Dependence of the transverse strain of ZnSiN2 (P3m1) on strain along [0001] under uniaxial stress

For ZnSiN2 (P3m1), the strain along [0001] under uniaxial stress is sought at which the transverse strain equals 0.097 % within 0.020 %. All runs use PBEsol in VASP 6.6.1. Of all possible settings, only -1, -0.5, +0.5 and +1 % are covered by calculations.

At +0.5 %, the starting point, the result is -0.099 %. It is known that a crystal that is stretched in one direction usually shrinks across it. With the current value too low, the next run uses -0.5 % and yields 0.104 %. Here the result is close enough to 0.097 % to fall within the tolerance, which ends the search.